## Setting the share of Se replaced by S to match a wanted volume per atom for Zn3CdTeSe3 (Pmm2)

At what share of Se replaced by S does Zn3CdTeSe3 (Pmm2) reach a volume per atom of 23.09 Å³, to within 0.10 Å³? To find out, we run PBE+D3(BJ) calculations in CP2K at several settings. Calculations are possible at 0, 33.3, 66.7, 83.3 and 100 %, and at no other settings.

Running at 0 % first, we obtain 25.72 Å³.

With the first run at the end of the range already too high, every remaining candidate lies on one side. The workflow picks 66.7 % and obtains 23.94 Å³.

Going by a straight line through the two latest results, the target should be at roughly 99 %. So we take 100 %, the nearest available, and obtain 23.09 Å³.

That is close enough to 23.09 Å³, and the search ends after three runs.

The runs described above are collected below in the order they were made.

```
share replaced (%)  volume per atom (Å³)
0                                  25.72
66.7                               23.94
100                                23.09
```